Locating the biaxial strain in the (001) plane at which LiZr2InNi (Cmmm) reached the desired volume per atom

For LiZr2InNi (Cmmm), the aim was to find the biaxial strain in the (001) plane at which the volume per atom came to 18.97 Å³, to within 0.02 Å³. This was done by calculations with PBE, using CP2K 2026.2. Only the settings -1, -0.5, 0, +0.5 and +1 % were open to calculation.

A first run was made at +0.5 %. It gave 18.87 Å³.

The current result was too low. As stretching a crystal usually gives it more volume, the setting was moved to +1 %, where the value came out at 18.96 Å³. Since the value was within the tolerance, the search concluded, having required two runs in all.